Searching crystals that contain manganese for a target density of states near the Fermi level

Among 9 crystals that contain manganese, one with a density of states near the Fermi level within 0.02 states/eV per atom of 0.60 states/eV per atom is sought. Calculations with PW91 in GPAW are run for one candidate at a time. Before these calculations, the crystal structures had been relaxed with PBEsol. Already available for all candidates is the mean atomic mass, given in this table.

\begin{tabular}{lrr}
\hline
candidate & structure & mean atomic mass (u) \\
\hline
MnO2 & P4\_2/mnm & 28.98 \\
YMnSi & P4/nmm & 57.31 \\
YMnGa & P4/nmm & 71.19 \\
MnFeNi & P3m1 & 56.49 \\
MnNi2Sn & Heusler & 72.76 \\
MnMoB2O6 & R-3 & 26.85 \\
Mn2Cu3 & C2/m & 60.10 \\
Mn2AlB2 & Cmmm & 31.70 \\
VMnO4 & Cmmm & 28.31 \\
\hline
\end{tabular}

Within crystals that contain manganese, earlier results point to a higher density of states near the Fermi level for those with a higher mean atomic mass, in most cases. This serves as a guide in the search.

1. First in line is Mn2Cu3, with a density of states near the Fermi level of 0.74 states/eV per atom.
2. With the result too high, MnFeNi follows, having a lower mean atomic mass of 56.49 u. It gives 1.26 states/eV per atom.
3. Contrary to the rule of thumb, MnFeNi took the value further from the target. Clearly mean atomic mass does not decide everything, and the search continues. Since the value is above the target, a candidate with a lower mean atomic mass is chosen: MnMoB2O6, at 26.85 u. Its result is 0.44 states/eV per atom.
4. Drawing a straight line through the last two points, the target lies near a mean atomic mass of 32.63 u. The closest candidate left is Mn2AlB2, at 31.70 u, with a result of 0.59 states/eV per atom.

That makes it the crystal sought, and the search stops after four runs.